The task was to set the pressure so that Si5Ge (I-4m2) had a density of 2.872 g/cm³, within 0.006 g/cm³. Calculations with TPSS in VASP answered it. The answer had to come from runs at 0, 1, 2 and 4 GPa. Those were the only settings allowed.

A first run at 2 GPa came out at 2.905 g/cm³.

We had a value that was too high. The physics was clear: pressure raises the density. So 0 GPa came next. Its result was 2.842 g/cm³.

A straight line through the last two runs reached the target at about 1.0 GPa. The nearest available setting was 1 GPa. It gave 2.874 g/cm³.

This was within the tolerance. The search stopped.